Calculations at the MACE-MPA-0 level in MACE 0.3.16 are used here to find, one by one, which of 13 crystals that contain titanium has a bulk modulus of 136 GPa, within 9 GPa. Earlier calculations already provide volume per atom for all candidates, summarised in this table.

| candidate | volume per atom (Å³) |
|---|---|
| TiTa5N3 (Cm) | 13.3 |
| TiAl4W (Amm2) | 15.3 |
| TiTaCN (P4/mmm) | 10.3 |
| Ti4GaSn (P-3m1) | 17.3 |
| Ti3V5Cr16 (P-43m) | 13.0 |
| HfTiNb2O8 (C222) | 13.1 |
| Ti2V2WC5 (R-3m) | 9.7 |
| Y2HfTiO7 (C2/m) | 15.9 |
| Ti5Ir3 (P4/mmm) | 15.1 |
| BaTiNi2Sb2 (R3m) | 23.0 |
| TiVO4 (Pc) | 10.6 |
| TiTa3VC5 (I4mm) | 10.6 |
| TiSiO4 (F-43m) | 20.9 |

For crystals that contain titanium, earlier results indicate that bulk modulus mostly falls where volume per atom is larger. The search uses this to pick candidates.

The search begins with TiTaCN, which gives 309 GPa.

Since the result is too high, Ti4GaSn is chosen next for its larger volume per atom of 17.3 Å³, and it gives 134 GPa.

This crystal is the one that was looked for, and the search ends here.